I wanted to find the strain along [001] under uniaxial stress at which SiGe3Sn2N8 (Pm) had a minimum direct gap of 1.923 eV, to within 0.006 eV, and ran r2SCAN calculations in VASP 6.6.1 to find it. I was limited to runs at -2, -1, 0, +1 and +2 %, so no intermediate settings were tried.

The first run, at -1 %, gave 1.902 eV. This was too low. With only one result I could not tell which way to move, so the second run was at 0 %, giving 1.878 eV. From a linear estimate based on the last two runs, the target lay at about -1.9 %. I used -2 %, the nearest setting available, and got 1.920 eV. Since that was close enough to 1.923 eV, no further runs were needed.

All runs mentioned so far are collected below in the order they were carried out.

| strain (%) | minimum direct gap (eV) |
|---|---|
| -1 | 1.902 |
| 0 | 1.878 |
| -2 | 1.920 |